Goal: find the share of Se replaced by S at which the volume per atom of Bi4TeSe5 (C2/m) reaches 28.252 Å³, within 0.100 Å³. Calculated with PBE+D3(BJ) in GPAW. The available settings are 0, 40, 60, 80 and 100 %. Nothing in between can be run.

Started at 80 %. Result: 27.347 Å³.

Too low. Probe at 100 % to find the direction. It gives 26.796 Å³.

A line through the last two points hits the target near 47 %. Closest option is 40 %. Got 28.208 Å³.

That is within the tolerance. We stop here.